At which biaxial strain in the (001) plane does the strain normal to the plane of ZnH6C2 (P2_1/c) reach 1.0 %, within 0.2 %? Calculations with r2SCAN+D3(BJ) in the unnamed plane-wave code answer this. Sampling is restricted to -2, -1, +1 and +2 %, with nothing in between.

At +2 %, the first run gives -2.3 %.
The value so far is too low. Since a crystal that is stretched in a plane usually gets thinner across it, the next run moves to +1 %, which gives -1.1 %.
Drawing a straight line through the last two points puts the target near -0.8 %, so -1 % comes next and gives 0.9 %.
The target of 1.0 % is met within the tolerance, and the search is complete after three runs.